Which of these 9 crystals of space group R-3m has a Debye temperature of 205.77 K, within 20.00 K? The Debye temperature is calculated for one candidate at a time with PET-MAD-S 1.6 in UPET 0.3.1. For guidance, here is the known mean atomic mass of each candidate.

```
candidate,mean atomic mass (u)
Nb2SiC,56
Si2CN,21
Ti2N,37
LiSn2As2,79
LiAgCl2,46
Ga13C2,62
VMoC2,43
Sb,122
Cs2Rb2PI,99
```

In earlier results for crystals of space group R-3m, the Debye temperature was mostly lower where the mean atomic mass was higher. This helps decide which candidate to try. First up is Cs2Rb2PI, with a Debye temperature of 88.73 K. That is below the target. A crystal with a lower mean atomic mass should help, so LiSn2As2 (79 u) is next, giving 213.07 K. This crystal meets the target, and we stop.